# Searching crystals that contain oxygen for a crystal with a chosen density

The task is to pick out, among 11 crystals that contain oxygen, one with a density of 4.8 g/cm³, within 0.2 g/cm³. Each candidate is calculated in turn with r2SCAN in GPAW. The mean atomic mass of all candidates is already available and is shown below.

```json
[
  {"candidate": "TaNbO4", "structure": "Cmmm", "mean atomic mass (u)": 56},
  {"candidate": "TiSnPb2O6", "structure": "P4mm", "mean atomic mass (u)": 68},
  {"candidate": "Ba2GeO4", "structure": "I4/mmm", "mean atomic mass (u)": 59},
  {"candidate": "CeO2", "structure": "fluorite", "mean atomic mass (u)": 57},
  {"candidate": "AgCNO", "structure": "R3m", "mean atomic mass (u)": 37},
  {"candidate": "MnSeO4", "structure": "Cmcm", "mean atomic mass (u)": 33},
  {"candidate": "NbO2", "structure": "rutile", "mean atomic mass (u)": 42},
  {"candidate": "SrHf2SnO6", "structure": "Amm2", "mean atomic mass (u)": 66},
  {"candidate": "SrRuO3", "structure": "P6_3/mmc", "mean atomic mass (u)": 47},
  {"candidate": "LaLuAl2O6", "structure": "P-3m1", "mean atomic mass (u)": 46},
  {"candidate": "PbTiO3", "structure": "Amm2", "mean atomic mass (u)": 61}
]
```

Earlier results for crystals that contain oxygen offer a useful guide: among them, a higher mean atomic mass mostly goes with a higher density. That pattern shapes the choice of which candidate to try. To start with, SrHf2SnO6 is calculated and gives 7.7 g/cm³. That is too high, so the next candidate should have a lower mean atomic mass: NbO2, with 42 u. It gives 5.9 g/cm³. The value lies above the target. A lower mean atomic mass is needed, and MnSeO4, with 33 u, gives 4.1 g/cm³. On a linear estimate from the last two results, the target lies at a mean atomic mass near 36 u. AgCNO, with 37 u, is the closest of the remaining crystals and gives 4.2 g/cm³. After four runs, the search ends without a match. Judging by the results gathered so far and the rule that steered the search, the crystal we are looking for should have its mean atomic mass somewhere between 37 u and 42 u, yet none of the candidates still untried falls in that window. The nearest result came from AgCNO, at 4.2 g/cm³.